The question is at which biaxial strain in the (0001) plane the mean nearest-neighbour distance of InGaZnO4 (R3m) reaches 2.007 Å, within 0.001 Å. I answer it with SevenNet-0 calculations in SevenNet. I can run the calculations only at the following settings: -3, -2, -1 and 0 %.

At −2 %, the first calculation yields 2.000 Å.

The last run left the value too low. Given that stretching a crystal usually moves its atoms apart, the next setting should be −1 %. With it I get 2.007 Å.

The result lies within the tolerance. I end the search after two runs.